# Electron affinity as a selection criterion for films that contain sulfur

This section describes a search among 14 films that contain sulfur for one whose electron affinity equals 2.80 eV, within 0.10 eV. Each candidate is calculated individually with PBE0@PBE in GPAW 26.7.0. All calculations were performed on structures that had been relaxed beforehand with PBEsol. The following table gives the band gap of each candidate, taken from previous calculations.

| candidate | crystal structure | film | band gap (eV) |
|---|---|---|---|
| Zn4SeS3(010) | Cm | 9.6 Å | 4.3 |
| BaSeS3(001) | P2_1/m | 20.4 Å | 2.6 |
| GaInTeS(100) | Pmn2_1 | 8.2 Å | 1.6 |
| Ge3TeSeS(11-20) | P3m1 | 5.9 Å | 1.6 |
| BiS2(001) | C2/m | 4.4 Å | 2.9 |
| Be2CdHgS4(11-20) | P3m1 | 7.5 Å | 3.5 |
| CsCSN(100) | Pnma | 11.9 Å | 5.9 |
| Pb4TeSe2S(100) | C2/m | 21.3 Å | 1.6 |
| BeCdSeS(11-20) | R3m | 5.8 Å | 3.9 |
| Li2Ga2SeS3(11-20) | – | 8 Å, Se at the surface | 3.8 |
| BaS(110) | rock salt | 9.1 Å | 3.8 |
| Zn3TeSeS(11-20) | P3m1 | 8.1 Å | 3.5 |
| MgCdS2(11-20) | P3m1 | 6.1 Å | 4.3 |
| BaCSNCl(010) | P2_1/m | 9.1 Å | 5.9 |

In earlier results for films that contain sulfur, those with a larger band gap have mostly shown a smaller electron affinity. The search makes use of this relation when selecting candidates.

1. BaCSNCl(010) is taken as the first candidate. The calculated electron affinity is 0.81 eV.
2. The value lies below the target. The search therefore moves to Zn3TeSeS(11-20), whose band gap of 3.5 eV is smaller, and obtains 2.94 eV.
3. The target has been exceeded, which calls for a larger band gap. The next candidate is Li2Ga2SeS3(11-20), with 3.8 eV, and the result is 3.32 eV.
4. The outcome for Li2Ga2SeS3(11-20) runs against the rule of thumb, as it moves away from the target. The band gap is therefore not a complete guide, and further candidates are considered. Being above the target, this result points to a crystal with a larger band gap. Zn4SeS3(010), whose band gap is 4.3 eV, gives 2.84 eV.

With this result the search is complete after four runs. The crystal matches 2.80 eV within the tolerance.